In this section, 8 crystals with the zinc-blende structure were searched for one with a minimum direct gap of 0.97 eV to within 0.04 eV. The runs were made one after another with revPBE in PySCF 2.15.1. Before these calculations, the structures had been relaxed with a different method, PBEsol.

Before the search, the mean atomic mass of every candidate was available. These values are listed in the table that follows.

```
candidate  mean atomic mass (u)
ZnS                        48.7
AlAs                       51.0
ZnTe                       96.5
ZnSe                       72.2
CdTe                      120.0
SiGe                       50.4
BAs                        42.9
AgCl                       71.7
```

The selection was guided by earlier results for crystals with the zinc-blende structure, in which the minimum direct gap was mostly smaller where the mean atomic mass was higher.

The first candidate was BAs, whose minimum direct gap came out at 3.33 eV.

Since the result was too high, the search moved to CdTe, a crystal with a higher mean atomic mass of 120.0 u. Its value was 0.97 eV.

This result met the target of 0.97 eV within the tolerance, so the crystal sought had been identified after two runs.